Screening films that contain indium for a specified electron affinity

The question was which of 11 films that contain indium has an electron affinity of 4.18 eV, within 0.04 eV. The electron affinity was calculated with PBE in CP2K 2026.2, for one candidate at a time.

For each candidate the mean nearest-neighbour distance was known beforehand from earlier calculations, as shown in the following table.

| candidate | crystal structure | film | mean nearest-neighbour distance (Å) |
|---|---|---|---|
| Sc4InN5(010) | Immm | 4.6 Å | 2.1717 |
| GaInN2(010) | Pmc2_1 | 17.7 Å | 2.0184 |
| In2PN(110) | – | 8 Å, N at the surface | 2.2846 |
| In3SbAsP(010) | Imm2 | 4.4 Å | 2.6199 |
| InBP2(11-20) | R3m | 3.6 Å | 2.0522 |
| GaInSbP(11-20) | R3m | 4.3 Å | 2.4866 |
| AgInTe2(110) | I-42d | 9.1 Å | 2.7922 |
| AlInCdO4(11-20) | R3m | 8.4 Å | 1.9894 |
| InSb(110) | zinc blende | 11.7 Å | 2.8693 |
| InN(10-10) | wurtzite | 12.3 Å | 2.1454 |
| InP(10-10) | wurtzite | 7.2 Å | 2.5322 |

Earlier results for films that contain indium show that those with a larger mean nearest-neighbour distance mostly have a smaller electron affinity, and this was used to guide the choice of candidates.

The first calculation was done for InBP2(11-20) and gave an electron affinity of 4.28 eV. Too high a result was obtained, and the next candidate, InN(10-10), was picked for its larger mean nearest-neighbour distance of 2.1454 Å. Its result is 4.95 eV. The rule of thumb did not hold for InN(10-10): its result lies further from the target. So more than the mean nearest-neighbour distance counts, and further candidates were calculated. To bring the result down, InP(10-10) was taken next, as its mean nearest-neighbour distance of 2.5322 Å is larger. It gave 4.18 eV. The target of 4.18 eV is met within the tolerance, so this crystal is the one that was sought.